Which of 8 crystals of space group I4_1md that contain sulfur has a formation energy of -1.879 eV/atom, within 0.050 eV/atom? The formation energy is calculated for one candidate at a time with r2SCAN in VASP. Previous calculations supply the following values of mean nearest-neighbour distance:

```
candidate,mean nearest-neighbour distance (Å)
NaBiSO,2.41
In2TeS2,2.53
Al2TeS2,2.34
NbS,2.51
Ga2TeS2,2.35
BaSrS3,2.67
Sr2S3,2.62
TaAlS4,2.36
```

Among crystals of space group I4_1md that contain sulfur, a larger mean nearest-neighbour distance has mostly gone with a lower formation energy in earlier results, and the search uses this.

For TaAlS4, calculated first, the result is -1.008 eV/atom. Too high. The next candidate should have a larger mean nearest-neighbour distance, so we take Sr2S3 (2.62 Å). Its result is -1.871 eV/atom. That settles the search: this crystal is the one wanted.